Target: a maximum zone-centre phonon frequency without LO shift of 402 cm⁻¹, within 20 cm⁻¹, among 8 crystals of space group P3m1 that contain phosphorus. Candidates are computed one by one using PBE in VASP. The table lists the bulk modulus of each candidate, taken from earlier calculations.

| candidate | bulk modulus (GPa) |
|---|---|
| AlBPN | 164.54 |
| Al2InAsP2 | 68.60 |
| Ga2SbP | 55.40 |
| InBPN | 125.07 |
| Ga3AsP2 | 70.50 |
| YAlP2 | 60.08 |
| GaBPN | 155.05 |
| GaBP2 | 102.94 |

Among crystals of space group P3m1 that contain phosphorus, a higher bulk modulus has mostly gone with a higher maximum zone-centre phonon frequency without LO shift in earlier results. The choice follows this.

First up is GaBP2: 696 cm⁻¹.

Too high. Next is YAlP2, with the lower bulk modulus of 60.08 GPa, giving 393 cm⁻¹.

That matches 402 cm⁻¹ within tolerance, and this crystal is the one looked for, found after two runs.